## Search over strain along [001] under uniaxial stress for a target volume per atom of SrFeCO2 (P4/mmm)

For SrFeCO2 (P4/mmm), the strain along [001] under uniaxial stress is sought at which the volume per atom equals 12.033 Å³ to within 0.008 Å³. The runs were made in VASP with PBE. The runs are limited to -0.75, 0, +0.75 and +1.5 %, and no other settings can be calculated.

A first run was made at 0 %, giving 11.982 Å³. With the value so far being too low, the search is moved towards +1.5 %, because stretching a crystal usually gives it more volume. This run gives 12.087 Å³. A linear estimate from the last two runs places the target near +0.73 %. The closest available setting is +0.75 %, where 12.035 Å³ was obtained. The value is accepted, since it falls within the tolerance of the target. The search ends after three runs.

All completed runs are given in the following table, listed in the order in which they were made.

```
strain (%)  volume per atom (Å³)
0                         11.982
1.5                       12.087
0.75                      12.035
```